Search over biaxial strain in the (001) plane for SiS2 (I-42d): the electronic permittivity should come to 5.07 within 0.01. Calculations: PBE, VASP. Only the settings -0.8, 0, +0.8 and +1.6 % are open for runs.

Run 1 at +1.6 % yields 5.01. With the first run at one end of the range and its value too low, there is only one direction left to search. +0.8 % comes next and yields 5.04. On a straight line through the last two runs, the target falls at about 0.00 %. The run at 0 %, closest to that, gives 5.07. This is within the tolerance, so the search ends.

All runs described above are listed below in the order in which they were made.

```
strain (%),electronic relative permittivity
1.6,5.01
0.8,5.04
0,5.07
```